# Finding the share of Ag replaced by Na that gives Ag2GeS3 (Cmc2_1) the wanted band gap

I want to know at which share of Ag replaced by Na the band gap of Ag2GeS3 (Cmc2_1) comes to 1.946 eV, within 0.030 eV. To find out, I run r2SCAN calculations in GPAW 26.7.0. I can only run the calculation at the following settings: 0, 25, 50, 75 and 100 %.

At 25 % the calculation gives 1.341 eV.

The value so far is too low, but I do not yet know which way to go. A second run at 50 % gives 1.846 eV.

Going in the same direction, I try 100 % next, since the last step did not go far enough. It gives 2.915 eV.

The target lies between the results at 50 % and 100 %, so I try 75 %, which lies between them. It gives 1.926 eV.

This result lies within the tolerance of the target value, so no further run is needed.

An interpolation between the runs suggests that exactly 1.946 eV corresponds to about 75.5 %.